The biaxial strain in the (0001) plane that gives TaAs (WC type) a chosen minimum optical phonon frequency

The aim is to find the biaxial strain in the (0001) plane at which the minimum optical phonon frequency of TaAs (WC type) reaches 233.2 cm⁻¹, within 0.7 cm⁻¹. Calculations with PET-MAD-S 1.6 in UPET answer this. Only the settings -3, -1.5, 0, +1.5 and +3 % were available for the runs.

Run one is at −3 %, with a result of 244.1 cm⁻¹. Since the first setting lies at one end of the range, a result that is too high leaves only one side open. The search moves to −1.5 %. This run gives 240.6 cm⁻¹.

A straight line through the last two runs reaches the target at about +1.7 %. The nearest available setting is +1.5 %. It gives 232.7 cm⁻¹. This is close enough to the target value of 233.2 cm⁻¹. The search therefore ends.

The following table repeats each run from the text above in sequence.

| strain (%) | min. optical phonon at Γ (cm⁻¹) |
|---|---|
| −3 | 244.1 |
| −1.5 | 240.6 |
| 1.5 | 232.7 |